Out of 12 aluminium-doped crystals, the goal is one with a substitution energy of -2.31 eV, within 0.20 eV. Candidates are calculated one after another with r2SCAN+D3(BJ)-ATM in the unnamed plane-wave code.

Here are the changes in volume per atom of the candidates, taken from calculations done before:

| candidate | crystal structure | defect | change in volume (%) |
|---|---|---|---|
| WSiC2 | P3m1 | Al-doped, cell of 48 atoms | 0.64 |
| CdSnO3 | R-3 | Al-doped, cell of 40 atoms | -2.14 |
| La2MgGeO6 | R-3 | Al-doped, cell of 40 atoms | -0.24 |
| SrGa2Au2 | Cmme | Al-doped, cell of 30 atoms | -0.20 |
| CuGe2As3 | Cc | Al-doped, cell of 36 atoms | -0.35 |
| MgInAg2F7 | Imma | Al-doped, cell of 44 atoms | -2.84 |
| ZnCu2SiSe4 | I-4 | Al-doped, cell of 32 atoms | 1.07 |
| ScZnInO4 | R3m | Al-doped, cell of 28 atoms | -2.99 |
| HfB2 | P6/mmm | Al-doped, cell of 54 atoms | 2.08 |
| CdCN2 | R-3m | Al-doped, cell of 64 atoms | 1.39 |
| SiO2 | P4_2/mnm | Al-doped, cell of 24 atoms | 1.77 |
| Sn4As3P | Pm-3m | Al-doped, cell of 32 atoms | -1.58 |

Looking at earlier results for aluminium-doped crystals, the ones with a larger change in volume per atom mostly show a higher substitution energy, so the change in volume per atom serves as a guide in the choice. First up is Al-doped MgInAg2F7, with a substitution energy of -4.34 eV. We are below the target, so I chose Al-doped Sn4As3P, which has a larger change in volume per atom (-1.58 %). The calculation gives -0.30 eV. A straight line through the last two results puts the target at a change in volume per atom of about -2.21 %. Of the remaining candidates, Al-doped CdSnO3 comes nearest (-2.14 %), and it gives -2.27 eV. So this crystal is the one, found after three runs.